## Tuning the uniaxial stress of ZrTi2N3 (P2/m) through the strain along [010] under uniaxial stress

To find the strain along [010] under uniaxial stress at which ZrTi2N3 (P2/m) attains a uniaxial stress of -6.490 GPa, within 0.800 GPa, we performed a series of PET-OMAD-S calculations with UPET. Since runs are possible only at -2.4, -1.2, +1.2 and +2.4 %, the answer is restricted to these values.

An initial calculation at -2.4 % yields -8.079 GPa. It is known that more stretching needs more tensile stress. As the current result was too low, this pointed to -1.2 % as the next setting, and the run there gave -3.834 GPa. Between the neighbouring settings -2.4 % and -1.2 % the result passes the target of -6.490 GPa, yet neither setting gives a value within the tolerance, so the search concluded without a match. The nearer result belongs to -2.4 % (-8.079 GPa), and interpolating linearly suggests the target would be met at about -2.0 %.